## The energy above the undeformed crystal of Ga2O3 (corundum) as a function of isotropic strain, and where it meets the target

At what isotropic strain does the energy above the undeformed crystal of Ga2O3 (corundum) come to 30 meV/atom, within 2 meV/atom? Calculations with LDA in the unnamed plane-wave code will settle this. The calculations are limited to a fixed set of settings, namely +0.75, +1.5, +2.25 and +3 %, and no values in between are available.

Starting at +1.5 %, we find 14 meV/atom. The value so far is too low. Since the energy rises as the crystal is deformed further, the next setting should lie on the side this indicates, and so we take +3 %, which gives 51 meV/atom.

The target is enclosed by the runs at +1.5 % and +3 %. A run at +2.25 %, between the two, gives 30 meV/atom. The result is close enough to the target of 30 meV/atom, and no further runs are needed.

The following table gathers the runs from the preceding steps, kept in their original order.

| strain (%) | energy above the undeformed crystal (meV/atom) |
|---|---|
| 1.5 | 14 |
| 3 | 51 |
| 2.25 | 30 |